To find a density of states near the Fermi level of 0.54 states/eV per atom, within 0.06 states/eV per atom, among 9 crystals that contain yttrium, we evaluate the candidates one at a time with PBE in VASP. The table below collects the volume per atom of every candidate, taken from earlier calculations.

| candidate | volume per atom (Å³) |
|---|---|
| YSi2 (I4/mmm) | 21.7 |
| YAg2 (I4/mmm) | 21.7 |
| YMnBi2 (I4/mmm) | 26.1 |
| LiY6Sc (P-6m2) | 30.2 |
| Y3Ti3Al2C2 (P4mm) | 18.8 |
| YAlPd (P-62m) | 20.1 |
| LaYNi2O6 (P4/mmm) | 10.9 |
| GdY (R-3m) | 32.4 |
| NaYVO4 (I4mm) | 11.8 |

For crystals that contain yttrium, earlier results link a larger volume per atom to a higher density of states near the Fermi level in most cases, and the search relies on this link.

1. First in line is YAg2, with a calculated density of states near the Fermi level of 0.43 states/eV per atom.
2. Since the value is too low, the search moves to YMnBi2, whose volume per atom is larger at 26.1 Å³. Its result is 0.52 states/eV per atom.

This meets the target of 0.54 states/eV per atom, so this crystal is the one sought.